This memo sets out a search among 8 crystals of space group Immm for an effective electron mass of 0.450 mₑ within 0.050 mₑ, calculating one candidate at a time with mBJ in VASP 6.6.1. The crystal structures were relaxed beforehand with r2SCAN. For each candidate, the minimum direct gap from previous calculations is tabulated below.

```
candidate,minimum direct gap (eV)
AlIn2N3,2.514
ZrGe2O6,2.663
ZrTi2O6,2.799
Si3SnO8,5.193
Sc2AlN3,2.521
Y2AlN3,2.097
Na2NiO2,2.941
Hf2GeO6,2.933
```

Earlier results for crystals of space group Immm show that those with a larger minimum direct gap mostly have a larger effective electron mass. This guides the choice of candidates.

Hf2GeO6 was calculated first and gives 0.740 mₑ. Since the value is too high, the search moves to a smaller minimum direct gap and takes Sc2AlN3 (2.521 eV), which yields 0.428 mₑ. That identifies the crystal sought. The search is complete after two runs.